# Finding the pressure that gives SiGe2C (P3m1) the wanted lattice parameter c

Which pressure gives SiGe2C (P3m1) a lattice parameter c of 8.2520 Å, within 0.0060 Å? Calculations with rev-vdW-DF2 in VASP settle this. We pick the answer from 0, 0.5, 1 and 1.5 GPa, because those are the only settings we can run.

Starting at 0 GPa, we obtain 8.3379 Å.

The current value is too high. Physics tells us that pressure usually shortens the lattice parameters. On that basis we pick 0.5 GPa next and get 8.2927 Å.

A straight line through the last two points meets the target at roughly 0.95 GPa. At 1 GPa, the nearest setting, we get 8.2531 Å.

This lies within the tolerance, so the search stops here after three runs.